Screening crystals of space group P4/nmm by maximum zone-centre phonon frequency without LO shift

Which of 14 crystals of space group P4/nmm has a maximum zone-centre phonon frequency without LO shift of 174 cm⁻¹, within 20 cm⁻¹? To find out, I calculated the maximum zone-centre phonon frequency without LO shift with PBE in VASP 6.6.1 for one candidate after another. Earlier calculations give the mean nearest-neighbour distance for all candidates. I list them below.

| candidate | mean nearest-neighbour distance (Å) |
|---|---|
| NaMgAs | 2.799 |
| CsNaSe | 3.246 |
| TiCu | 2.606 |
| TaSiAs | 2.621 |
| NaLiTe | 2.931 |
| BaIF | 3.009 |
| NaAlSi | 2.762 |
| TaVN | 2.135 |
| Ag2HBr | 2.047 |
| LiBeP | 2.344 |
| ScCuP2 | 2.515 |
| GaCuSi | 2.495 |
| NaCuSe | 2.709 |
| CaClF | 2.578 |

Earlier results show that, among crystals of space group P4/nmm, a larger mean nearest-neighbour distance mostly goes with a lower maximum zone-centre phonon frequency without LO shift. This guided which candidate I tried next. I calculated NaMgAs first. The result was 304 cm⁻¹. Too high. I picked NaLiTe next, with a larger mean nearest-neighbour distance of 2.931 Å, and obtained 352 cm⁻¹. NaLiTe did not follow the rule of thumb: its result moved away from the target. So the mean nearest-neighbour distance is only part of the picture, and the search continued. Since the result was too high, the next candidate needed a larger mean nearest-neighbour distance. I chose BaIF, with 3.009 Å, and got 237 cm⁻¹. To bring the value down, I turned to a crystal with a larger mean nearest-neighbour distance. That was CsNaSe, at 3.246 Å, which gave 180 cm⁻¹. With this result within the tolerance, the search is over after four runs, and this is the crystal I was after.